# The formation energy of crystals of three elements and the search for a wanted value

The aim of this search is to find which of 10 crystals of three elements has a formation energy of −2.51 eV/atom, within 0.06 eV/atom. The formation energy is calculated with PBEsol in SIESTA 5.4.2 for one candidate at a time. Earlier calculations provide the mean nearest-neighbour distance of each candidate, and the table below summarises them.

```
candidate          mean nearest-neighbour distance (Å)
GaInSe2 (Pmn2_1)                                 2.547
Al2AsP (P-6m2)                                   2.564
Li2CuGe (F-43m)                                  2.553
Ta6As5P (P-62m)                                  2.573
GaSb2P3 (I-4m2)                                  2.518
La4B2O5 (C2/m)                                   1.943
Ge3Sn4Pb3 (Imm2)                                 2.749
Ga4Sb3As (P-43m)                                 2.569
ZnCdO2 (P-4m2)                                   2.034
TiTa2Si2 (P4/mbm)                                2.500
```

Among crystals of three elements, earlier results show that those with a larger mean nearest-neighbour distance mostly also have a higher formation energy. This trend guided the choice of candidates. The first calculation is made for Li2CuGe and gives −0.33 eV/atom. This is too high, so a crystal with a smaller mean nearest-neighbour distance is tried next: La4B2O5, whose mean nearest-neighbour distance is 1.943 Å. It gives −2.49 eV/atom. With this result the search is complete: this crystal is the one that was looked for, and it took two runs to find it.